Problem: 10 crystals that contain phosphorus are candidates for a maximum zone-centre phonon frequency without LO shift of 398 cm⁻¹, within 10 cm⁻¹. We calculate them one by one with PBE+D3 in CP2K.

Known beforehand is the mean atomic mass of every candidate:

```
candidate          mean atomic mass (u)
In3AsP2 (P3m1)                       80
Bi4PBrO4 (C2/m)                     101
LaP (rock salt)                      85
Al4Sb2AsP (Pm)                       57
B2PN (P-4m2)                         17
AlGa2As2P (I-4m2)                    58
Ga2InSbP2 (P3m1)                     73
Al2SbP (R3m)                         52
Ba2Ag2AsP (P-6m2)                    99
Al4SbAsP2 (Pmm2)                     46
```

Use the trend found earlier for crystals that contain phosphorus: a higher mean atomic mass mostly means a lower maximum zone-centre phonon frequency without LO shift.

We start with AlGa2As2P: 387 cm⁻¹.

To bring the value up, we choose a lower mean atomic mass. Al2SbP has 52 u and gives 412 cm⁻¹.

A linear estimate places the target at about 55 u in mean atomic mass. Of the remaining crystals, Al4Sb2AsP (57 u) is nearest. Result: 404 cm⁻¹.

This is the one looked for. It agrees with 398 cm⁻¹ within the tolerance.